Volume per atom of AlInO3 (P6_3/mmc) as a function of strain along [0001] under uniaxial stress

We want the strain along [0001] under uniaxial stress at which AlInO3 (P6_3/mmc) has a volume per atom of 10.890 Å³, with a tolerance of 0.004 Å³. Each run is a PBEsol calculation in VASP 6.6.1. For this question, the set of allowed settings is fixed: -1, -0.5, 0, +0.5 and +1 %.

At +1 %, the first run gives 10.973 Å³. At this point the result is too high. It is known that stretching a crystal usually gives it more volume. Applying this, the next setting is 0 %, and the run gives 10.930 Å³. The linear estimate from the last two runs is about −0.93 %. At −1 %, the nearest available setting, the result is 10.889 Å³. The value is close enough to the target of 10.890 Å³, so no further run is needed.